## Finding the pressure that gives GaInSe2 (R3m) the wanted lattice parameter c

Let's find which pressure brings the lattice parameter c of GaInSe2 (R3m) to 24.31 Å, within 0.20 Å. The calculations use r2SCAN+D3(BJ) in the unnamed code. We can only run the calculation at a fixed set of settings, namely 0, 2, 4 and 6 GPa.

At 0 GPa, the first calculation comes out at 24.76 Å. The value so far is too high. We know that pressure usually shortens the lattice parameters, so the next setting should lie on the side that corrects this. That points to 2 GPa, which gives 23.90 Å. Here we run out of settings. The target, 24.31 Å, falls between the results for 0 GPa and 2 GPa, which sit next to each other in the list, yet both miss the tolerance. The nearest is 2 GPa with 23.90 Å, and a linear estimate between them puts the target at roughly 1.0 GPa.